# Search among films that contain germanium for a wanted band gap

The task was to find which of 14 films that contain germanium had a band gap of 1.523 eV, within 0.060 eV. The band gap was calculated with r2SCAN in the unnamed plane-wave code for one candidate at a time.

Before the search began, we collected the mean nearest-neighbour distance of each candidate from earlier calculations, as shown in the table.

| candidate | crystal structure | film | mean nearest-neighbour distance (Å) |
|---|---|---|---|
| Ga2GeTe(110) | I-42d | 16.8 Å | 2.506 |
| ZrFe6Ge4(0001) | R-3m | 19.7 Å | 2.534 |
| SiGeO4(100) | C2/m | 13.1 Å | 1.784 |
| VGe2(11-20) | P6_222 | 8.7 Å | 2.527 |
| HfGeO4(100) | Cmmm | 9.9 Å | 1.898 |
| GeSn3C2(11-20) | P3m1 | 3.8 Å | 2.164 |
| Ti2Si2GeC(010) | – | 9 Å, C at the surface | 2.034 |
| Ge3Br(111) | – | 10 Å, H-capped, Br at the surface | 2.380 |
| HfCo4Ge6(001) | I-42m | 8.5 Å | 2.343 |
| MgGeN2(11-20) | P3m1 | 12.8 Å | 1.855 |
| GeSnSb2Te5(010) | Cm | 9.3 Å | 2.850 |
| Si3GeSnC3(11-20) | P3m1 | 6.7 Å | 1.927 |
| LaTaSiGeO8(100) | I-4m2 | 10.4 Å | 1.774 |
| PdPtGe2(100) | Pmn2_1 | 3.7 Å | 2.520 |

Previous results for films that contain germanium pointed to a smaller band gap in those with a larger mean nearest-neighbour distance, and this served as the guide for the search.

Ti2Si2GeC(010) was taken first, and its band gap came out at 0.000 eV. Because the last result was too low, SiGeO4(100), with a smaller mean nearest-neighbour distance of 1.784 Å, was calculated next and gave 1.136 eV. The last two results, joined by a straight line, suggested a mean nearest-neighbour distance of about 1.699 Å. The next run was therefore for LaTaSiGeO8(100), at 1.774 Å, and gave 3.038 eV. The search was closed after three runs without a result. Judging by the computed values and the rule used to choose candidates, the wanted mean nearest-neighbour distance lay between 1.774 Å and 1.784 Å. None of the untried candidates had a mean nearest-neighbour distance in that interval. SiGeO4(100)'s value of 1.136 eV was the closest one reached.